The question is which of 12 crystals that contain copper has a mean nearest-neighbour distance of 2.46 Å, within 0.01 Å. The mean nearest-neighbour distance is calculated for one candidate at a time with r2SCAN in VASP 6.6.1.

For each candidate, the mean atomic mass is known in advance:

```
candidate    structure  mean atomic mass (u)
In2CuSn3      P6_3/mmc                 108.2
Cu2As           P4/nmm                  67.3
Al2CuAgTe4          P1                  92.0
ZrZnCu2Se4        Aem2                  74.9
NaCuBr2           R-3m                  61.6
In4Cu7Au         P-3m1                  91.8
TlCuTe2          I-42d                 130.8
CuAuRe2O8          I-4                  63.4
CuAu3Sb4          P2/m                 142.7
Al6Ni2CuPt3       Cmmm                  77.3
Nb6CoCu           Pm-3                  85.0
ZrCuSiP         P4/nmm                  53.5
```

The choice of candidate follows a rule for crystals that contain copper. In earlier results, a higher mean atomic mass mostly came with a larger mean nearest-neighbour distance. For In2CuSn3, the first candidate, the mean nearest-neighbour distance is 2.83 Å. The target is lower. Hence Cu2As is tried, whose mean atomic mass is lower at 67.3 u. Its value is 2.46 Å. The crystal matches the target within the tolerance. No further candidates are needed.